Reaching a target in-plane stress in In2Ni3PBr (R3m) by varying the biaxial strain in the (0001) plane

Which biaxial strain in the (0001) plane gives In2Ni3PBr (R3m) an in-plane stress of 1.26 GPa, within 0.20 GPa? We find out by calculation with PET-OMat-S in UPET. Only the settings -2, -1, +1 and +2 % are open to us.

We begin at -1 %. The result is -1.30 GPa. So far the value is too low. We know that more stretching needs more tensile stress. The search therefore moves to +1 %. The result is 1.19 GPa. That result is close enough to the target of 1.26 GPa. The search stops here.